### Finding the biaxial strain in the (001) plane that gives MnAl2Co (P4/mmm) a chosen in-plane stress

The aim is an in-plane stress of -3.7 GPa for MnAl2Co (P4/mmm), within 0.5 GPa, and the setting to vary is the biaxial strain in the (001) plane. Each run is a SevenNet-0 calculation in SevenNet 0.13.0. I can only run the calculation at -2.4, -1.2, +1.2 and +2.4 %, so I will restrict the search to these settings.

The first run, at -1.2 %, gives -2.7 GPa. So far the result is too high, and I know that more stretching needs more tensile stress. That points me to -2.4 %. It gives -5.2 GPa. Between -2.4 % and -1.2 % there is no further setting to try, and the target -3.7 GPa lies between their results. Neither result is within the tolerance. I take -1.2 % as the closest, giving -2.7 GPa, and estimate by a straight line that -1.7 % would hit the target.